Among 13 crystals that contain copper, we want one whose formation energy comes to -0.64 eV/atom, within 0.08 eV/atom. Calculations run one candidate at a time with PBE in the unnamed code. Earlier calculations give the mean nearest-neighbour distance of each candidate, listed below.

\begin{tabular}{lrr}
\hline
candidate & structure & mean nearest-neighbour distance (Å) \\
\hline
Cu2HgSnS4 & Pmn2\_1 & 2.37 \\
VCu3S4 & P-43m & 2.25 \\
Li2CuW2O8 & P-1 & 1.88 \\
Co2Cu & P2/m & 2.48 \\
MgBe4Cu & F-43m & 2.32 \\
MnAl2Cu & P4/mmm & 2.59 \\
TaCu3S4 & P-43m & 2.34 \\
NiCuRh2F12 & P-1 & 1.95 \\
Mg3Cu2O5 & Immm & 2.12 \\
NiCu5Sn2 & Pmm2 & 2.63 \\
Al5Ni2Cu3 & P4/mmm & 2.54 \\
NiCuAgPd & Cm & 2.64 \\
Hf2FeCuO6 & R3 & 2.04 \\
\hline
\end{tabular}

In earlier results for crystals that contain copper, the ones whose mean nearest-neighbour distance is larger mostly have a formation energy that is higher, so the mean nearest-neighbour distance is a useful guide here.

The search begins with Co2Cu. Its formation energy is 0.13 eV/atom.

Being too high, this points towards a smaller mean nearest-neighbour distance. The candidate VCu3S4, with a mean nearest-neighbour distance of 2.25 Å, gives -0.62 eV/atom.

That fits the target of -0.64 eV/atom, so this crystal is the answer.